**Looking among crystals that contain oxygen for one with the wanted band gap**

We want to find, among 10 crystals that contain oxygen, one with a band gap of 5.054 eV, give or take 0.200 eV. I calculate the band gap with HSE06 in VASP 6.6.1 for one candidate after the other. These values were computed on structures that had already been relaxed with PBEsol.

The table below gives the known mean atomic mass of each candidate.

```
candidate    structure  mean atomic mass (u)
TiSiSb2O            Cm                 67.09
BaNb2PbO6       P4/mmm                 62.63
Mg3Sn2As2O2     I4/mmm                 54.69
KBe2BO3F2          R32                 17.10
YbYAl2O6         P-3m1                 41.19
Y2TaNbO8            P1                 48.30
Si3SnO8            R3m                 27.58
ZrHf3O8          P-4m2                 62.89
Li3PO4          I4/mmm                 14.47
HfSnPb2O6         I4mm                 80.76
```

What helps here is that, for crystals that contain oxygen, earlier results show a higher mean atomic mass mostly going with a smaller band gap. I picked candidates on that basis. First came BaNb2PbO6. Its band gap came out at 0.000 eV. The result lies below the target. The next candidate was Si3SnO8, with a lower mean atomic mass of 27.58 u, and it gave 5.028 eV. With 5.028 eV, Si3SnO8 meets the target of 5.054 eV. In all, this took two runs.